Target for NaBr (rock salt): minimum direct gap of 5.22 eV, tolerance 0.03 eV. The setting varied is pressure. Calculations use r2SCAN in VASP. The grid of settings is fixed at 0, 1.5, 3 and 6 GPa, so every run has to use one of these.

First run at 0 GPa gives 5.03 eV. Starting at an end of the range gave a value that was too low. That leaves settings on one side only. The next run uses 3 GPa and gives 5.41 eV. A straight line through the last two runs reaches the target near 1.5 GPa. Nearest available setting 1.5 GPa gives 5.24 eV. This is within tolerance of the target, so the search ends.